So, for Ti4C3N (Pm-3m): which biaxial strain in the (001) plane brings its volume per atom to 9.761 Å³, to within 0.020 Å³? We'll work it out with GFN1-xTB, using tblite 0.8.0. Keep in mind that the choices are -1.6, -0.8, 0, +0.8 and +1.6 %. We can't do a run at any other setting.

At 0 %, the result is 9.665 Å³. So far the result is too low. The physics helps here: stretching a crystal usually gives it more volume. Following that, we pick +0.8 %, which comes out at 9.759 Å³. This result meets the target within the tolerance, and with two runs made, we're finished.